Adjusting the biaxial strain in the (001) plane to set the minimum direct gap of BaSn2PbO6 (P4/mmm)

We seek the biaxial strain in the (001) plane at which BaSn2PbO6 (P4/mmm) has a minimum direct gap of 1.37 eV, to within 0.02 eV, and determine it with PBE calculations in GPAW. We are restricted to the settings -1.6, -0.8, 0, +0.8 and +1.6 %, since these are the only ones for which calculations can be run.

The first run, at 0 %, gives 1.47 eV.

Too high, then. To learn which way the value moves, a second run is made at -0.8 %, yielding 1.57 eV.

A linear estimate from the last two runs places the target near +0.80 %. We take the nearest available setting, +0.8 %, and obtain 1.37 eV.

The result meets the target of 1.37 eV within the tolerance, which ends the search after three runs.